Calculations with PET-OMAD-S in UPET 0.3.1 were used to determine the biaxial strain in the (010) plane at which the in-plane stress of InTlTeSe (Ima2) reaches 0.47 GPa, within 0.10 GPa. No settings other than -2, -1, +1 and +2 % were considered in the calculations.

A first run is made at −2 %. It gives −1.17 GPa.

The next run used −1 %, which gave −0.56 GPa. This setting was chosen on the side indicated by physics, since more stretching needs more tensile stress and the preceding value was too low.

A linear estimate through the last two results gives about +0.7 %. The closest available setting, +1 %, is used next and yields 0.50 GPa.

The target 0.47 GPa is thereby reached within the tolerance, and no further runs were made.